Finding the pressure that gives Li4NbO4 (I4/m) a chosen lattice parameter a

For Li4NbO4 (I4/m), the aim is a lattice parameter a of 7.4127 Å, within 0.0200 Å. The pressure is varied, and each setting is calculated with PBEsol in VASP 6.6.1. No settings other than 0, 4, 8, 12 and 16 GPa can be run.

The initial run is made at 0 GPa and gives 7.6338 Å. The value so far is too high. It is known that pressure usually shortens the lattice parameters. The next run therefore uses 4 GPa, which gives 7.5214 Å. Fitting a straight line through the last two runs suggests about 7.9 GPa. At 8 GPa, the nearest available setting, the value is 7.4245 Å. This meets the target of 7.4127 Å within the tolerance. Three runs were needed in total.